At which pressure does the band gap of Si2GeN4 (Pm) reach 3.913 eV, within 0.010 eV? Calculations with PBEsol in GPAW 26.7.0 answer this. Calculations are available only at the following settings: 0, 1.5, 3, 4.5 and 6 GPa.

The search begins at 6 GPa, with a result of 3.939 eV. Starting at an extreme setting gave a value above the target. The remaining candidates therefore all lie on one side, and 3 GPa is tried next. The result is 3.822 eV.

The target lies between the results at 3 GPa and 6 GPa, so 4.5 GPa comes next. It gives 3.882 eV. Between the neighbouring settings 4.5 GPa and 6 GPa the result passes the target value of 3.913 eV, but neither lies within the tolerance. The best available setting is 6 GPa, which gives 3.939 eV. Interpolating linearly puts the target at about 5.3 GPa.